There are 9 crystals of space group P3m1 to choose from, and the aim is a density of states near the Fermi level of 0.52 states/eV per atom, within 0.01 states/eV per atom. Each candidate's density of states near the Fermi level is computed separately at the rev-vdW-DF2 level in Quantum ESPRESSO 7.5.

The table below gives the mean atomic mass of each candidate, which is known in advance.

```
candidate   mean atomic mass (u)
TaNbTe3Se                 122.60
NbMoSe3S                   76.30
Ge2SnC3                    50.00
B2PN                       16.65
HfMoTe3Se                 122.70
Si3GePb2C4                 61.93
Sn2SeS3                    68.76
ZnSiPb2O5                  65.32
ReMoSe2S2                  84.04
```

Which candidate to try is decided with reference to crystals of space group P3m1, for which earlier work shows that a higher mean atomic mass is mostly accompanied by a higher density of states near the Fermi level. For B2PN, the first crystal calculated, the density of states near the Fermi level is 0.35 states/eV per atom. Being too low, the result points towards a higher mean atomic mass. The choice falls on Si3GePb2C4 (61.93 u), which gives 0.15 states/eV per atom. The result for Si3GePb2C4 has moved away from the target, contrary to the rule of thumb, so the mean atomic mass is evidently not all that matters. The search continues nonetheless. As the result falls short of the target, the next candidate should have a higher mean atomic mass. TaNbTe3Se, with 122.60 u, yields 1.01 states/eV per atom. On a linear estimate from the last two results, the target corresponds to a mean atomic mass of roughly 88.03 u. The closest remaining candidate is ReMoSe2S2, at 84.04 u, which yields 0.51 states/eV per atom. This is the crystal that was sought, and the search ends after four runs.